### A wanted density of states near the Fermi level among crystals of space group P-62m: search notes

I look among 11 crystals of space group P-62m for one with a density of states near the Fermi level of 0.41 states/eV per atom, to within 0.01 states/eV per atom. Each candidate is calculated in turn with LAK in VASP 6.6.1. Before these calculations I had relaxed all crystal structures with PBE. The mean atomic mass is already known for every candidate:

```
candidate  mean atomic mass (u)
FePtP                      94.0
Pd6SiGe2                   90.2
Mn2Sb                      77.2
Hf6Sn2B                   146.6
Mn2As                      61.6
MnNiP                      48.2
Mn2P                       46.9
Ti6Sn2B                    59.5
NiPdP                      65.4
FePtSb                    124.2
MnPdAs                     78.8
```

For crystals of space group P-62m, earlier results suggest that the density of states near the Fermi level is mostly lower where the mean atomic mass is higher. I pick candidates on that basis. I begin with MnPdAs and get 0.28 states/eV per atom. Too low, so next a crystal with a lower mean atomic mass: MnNiP, at 48.2 u. It gives 0.50 states/eV per atom. The linear estimate from the last two results is a mean atomic mass of roughly 60.7 u. The closest remaining candidate is Mn2As, at 61.6 u. Result: 0.42 states/eV per atom. This crystal meets the target of 0.41 states/eV per atom, and the search is over.